## Cu3AgO2 (Cmce): strain along [100] under uniaxial stress needed for a chosen transverse strain

Goal: find the strain along [100] under uniaxial stress at which the transverse strain of Cu3AgO2 (Cmce) reaches −0.408 %, within 0.080 %. Calculations with PBEsol in GPAW answer this. Calculations are available at -2, -1, +1 and +2 % and at no other settings.

A first calculation at −2 % yields 0.819 %. Current result too high, and a crystal that is stretched in one direction usually shrinks across it, so the search moves to −1 %. Result: 0.407 %.

A straight line through the last two runs reaches the target at about +1.0 %. The nearest available setting is +1 %, which gives −0.405 %. This is within the tolerance, so the search ends.